The aim is to find the biaxial strain in its plane at which the ionisation energy of ZrHf2Se6 (single layer) reaches 5.28 eV, within 0.03 eV. Calculations with PBE in GPAW answer this. Structural relaxation preceded these calculations and was done with PBEsol. Runs could be carried out at -1.5, 0, +1.5 and +3 % and at no other setting.

The initial setting is 0 %. It gives 5.38 eV. Since the value is too high and one run gives no direction, the next run is at −1.5 %. It yields 5.21 eV. The search ends without a setting that meets the target. The results for the neighbouring settings −1.5 % and 0 % enclose the target of 5.28 eV. Both lie outside the tolerance. The better of the two is −1.5 %, which gives 5.21 eV. Interpolating linearly between them gives about −0.9 % for the target.